At which strain along [001] under uniaxial stress does the uniaxial stress of NbW3S8 (Pmm2) come to -5.46 GPa, within 0.50 GPa? This is determined from PBE+D3(BJ) calculations carried out in VASP 6.6.1. Calculations can be carried out only at -2.4, -1.2, +1.2 and +2.4 %.

At -1.2 %, the first calculation yields -2.75 GPa. The current value is too high. It is known that more stretching needs more tensile stress. The search therefore moves to -2.4 %, which yields -5.64 GPa. This value meets the target of -5.46 GPa within the tolerance, and no further run is needed.